At which biaxial strain in the (0001) plane does the density of Ga5In3Te3Se5 (P3m1) reach 5.63 g/cm³, within 0.02 g/cm³? I answer this question with calculations using PET-OMat-S+D3(BJ) in UPET. Calculations are available only at the following settings: -3, -1.5, 0, +1.5 and +3 %.

The first run, at +1.5 %, gives 5.30 g/cm³. The value so far is too low. Since stretching a crystal usually lowers its density, I move to 0 %, which gives 5.41 g/cm³. A straight line through the last two runs reaches the target at about -3.0 %. The nearest available setting is -3 %, and there I obtain 5.63 g/cm³. With this result inside the tolerance, no further runs are needed. The search took three runs.